The task is to determine the biaxial strain in the (0001) plane that brings the minimum direct gap of BN (P-6m2) to 4.47 eV ± 0.01 eV, by calculations with rev-vdW-DF2 in Quantum ESPRESSO 7.5. Runs can be performed at -1.6, -0.8, 0, +0.8 and +1.6 % and at no other settings.

The first run, at -1.6 %, gives 4.53 eV. A value too high at the extreme setting leaves settings on one side only. Of these, 0 % comes next. Its result is 4.40 eV.

A straight line through the last two runs reaches the target at about -0.86 %. The nearest available setting is -0.8 %, which gives 4.47 eV. The target was 4.47 eV. This result is within the tolerance, so no further run is needed.